Using PBEsol in Quantum ESPRESSO 7.5, we look for the biaxial strain in the (001) plane at which TiCoSb (half-Heusler) reaches a mean nearest-neighbour distance of 2.55 Å, allowing 0.01 Å either way. Runs can only be done at the following settings: -1.2, 0, +1.2 and +2.4 %.

Our first run is at −1.2 %, with a result of 2.51 Å. The value so far is too low. Since stretching a crystal usually moves its atoms apart, the next setting to try is 0 %, and it gives 2.52 Å.

We are closer but not yet there, so the next run goes further, to +2.4 %. It gives 2.55 Å. That lands within the tolerance, so we are done after three runs.